This section searches 10 crystals that contain silicon for one with an elastic constant C13 of 23.1 GPa, to within 3.0 GPa. Candidates are calculated one at a time with PBE in SIESTA. Earlier calculations give the volume per atom for each candidate, as shown in the following table.

| candidate | volume per atom (Å³) |
|---|---|
| HfSiS (P4/nmm) | 16.776 |
| ZnSiSb2 (R3m) | 29.351 |
| Si2Sn (P-3m1) | 25.595 |
| Si2Ge (P-3m1) | 21.783 |
| Mg4SiGe (P4/mmm) | 22.092 |
| Si3Sn (P3m1) | 24.243 |
| Si3Ge (P-4m2) | 21.575 |
| Si4SnC5 (I-4m2) | 11.696 |
| TiSiC2 (R3m) | 11.968 |
| TiSiC2 (P3m1) | 11.951 |

Earlier results for crystals that contain silicon indicate that a larger volume per atom mostly goes together with a lower elastic constant C13. The choice of candidates was based on this.

As a starting point, Si2Sn is calculated, giving an elastic constant C13 of 29.6 GPa. The value exceeds the target, and the search therefore moves to a larger volume per atom. For ZnSiSb2, with a volume per atom of 29.351 Å³, the result is 24.6 GPa. This crystal therefore meets the target of 23.1 GPa, and no further candidates need to be examined.